Our aim is a density of 5.111 g/cm³ for Cs2AgBiBr6 (Fm-3m), within 0.020 g/cm³, by choosing the biaxial strain in the (001) plane. We find the right setting through LDA calculations done with SIESTA. The settings open to us are limited to -1.2, 0, +1.2 and +2.4 %, so only these can be considered.

Our starting point is 0 %. There the result is 5.247 g/cm³. We know that stretching a crystal usually lowers its density. With the current value too high, this points to +1.2 % as the next setting, and the run there gives 5.160 g/cm³. Fitting a straight line to the last two points, we expect the target at roughly +1.9 %. The closest available choice, +2.4 %, yields 5.071 g/cm³. At this point the search stops. The results for +1.2 % and +2.4 %, two adjacent settings, enclose the target of 5.111 g/cm³, but neither is within the tolerance, and no setting lies between them. Of the two, +2.4 % comes closest with 5.071 g/cm³. Interpolating linearly, one would expect the target near +1.9 %.